Matching a wanted lattice parameter a with one of the crystals with the zinc-blende structure that contain sulfur

To find which of 14 crystals with the zinc-blende structure that contain sulfur has a lattice parameter a of 4.8399 Å, within 0.0600 Å, we run r2SCAN calculations in VASP on one candidate at a time. We already have the mean atomic mass for all of them, as listed below.

| candidate | mean atomic mass (u) |
|---|---|
| PbS | 119.6 |
| YS | 60.5 |
| PtS | 113.6 |
| NbS | 62.5 |
| ZnS | 48.7 |
| GeS | 52.3 |
| CuS | 47.8 |
| LuS | 103.5 |
| CdS | 72.2 |
| InS | 73.4 |
| GdS | 94.7 |
| HgS | 116.3 |
| BeS | 20.5 |
| BaS | 84.7 |

Earlier results for crystals with the zinc-blende structure that contain sulfur show that those with a higher mean atomic mass mostly have a larger lattice parameter a. We use this to guide the choice. Starting with PtS, we get a lattice parameter a of 5.3731 Å. To come down, we choose BaS, whose mean atomic mass is lower, at 84.7 u. Its result is 7.0361 Å. The result for BaS moved away from the target, against the rule of thumb, so mean atomic mass is not all that counts. We continue the search. Since the value is too high, the next candidate has a lower mean atomic mass: BeS with 20.5 u, giving 4.8730 Å. So this is the crystal we wanted, found after three runs.